Using VASP with HSE06, runs at several settings were made to find the pressure at which the band gap of InAs (zinc blende) is 0.54 eV, within 0.02 eV. Only the settings 0, 1, 2, 3 and 4 GPa were available for the runs.

I started with a run at 4 GPa, which gives 0.79 eV. Run one used an end setting and came out too high. That leaves settings on one side only. Next is 2 GPa, which gives 0.63 eV. From a linear estimate based on the last two runs, the target should be reached at about 0.9 GPa. Running at the nearest available setting, 1 GPa, gives 0.53 eV. As this falls within the allowed deviation from 0.54 eV, the search stopped here, having taken three runs in total.